Here we have 12 crystals that contain tellurium. We want one whose formation energy is -0.13 eV/atom, give or take 0.02 eV/atom. The runs use PBE+rVV10L in VASP, one candidate at a time. The mean atomic mass is already known for every candidate. The table lists it.

```json
[
  {"candidate": "Bi2SbTe3 (P3m1)", "mean atomic mass (u)": 153.75},
  {"candidate": "MoTeSe (P-3m1)", "mean atomic mass (u)": 100.84},
  {"candidate": "Cd2TeSe (P3m1)", "mean atomic mass (u)": 107.85},
  {"candidate": "Zn2TeSe (P3m1)", "mean atomic mass (u)": 84.33},
  {"candidate": "TiMoTe2Se2 (P-6m2)", "mean atomic mass (u)": 92.83},
  {"candidate": "WMoTe2Se2 (P3m1)", "mean atomic mass (u)": 115.49},
  {"candidate": "ReWTe2Se2 (P3m1)", "mean atomic mass (u)": 130.53},
  {"candidate": "MoSnTe2Se2 (P-6m2)", "mean atomic mass (u)": 104.63},
  {"candidate": "Hg2TeSe (P3m1)", "mean atomic mass (u)": 151.94},
  {"candidate": "SnBiSbTe4 (R3m)", "mean atomic mass (u)": 137.12},
  {"candidate": "PtSnTe4 (P3m1)", "mean atomic mass (u)": 137.36},
  {"candidate": "Mo2TeSe3 (P3m1)", "mean atomic mass (u)": 92.74}
]
```

Among crystals that contain tellurium, a higher mean atomic mass mostly goes with a higher formation energy. Earlier results show this. It guides our choice. We begin with TiMoTe2Se2 and obtain -0.57 eV/atom. This lies below the target. So we move to a higher mean atomic mass. Hg2TeSe has 151.94 u and gives -0.12 eV/atom. This is the crystal we want. It took two runs to find it.